Aim: find the biaxial strain in the (0001) plane at which Ge3Sn3N8 (R3) has a minimum direct gap of 1.03 eV, within 0.01 eV. The runs use vdW-DF-cx in SIESTA. The crystal structures had been relaxed beforehand with PBEsol. Worth bearing in mind that runs are limited to -2.4, -1.6, -0.8 and 0 %.

The first run, at −1.6 %, gives 0.97 eV.

The result falls short of the target, but one run alone says nothing about the direction, so −2.4 % is tried next and gives 1.03 eV. That is within the tolerance of the target, so the search stops here after two runs.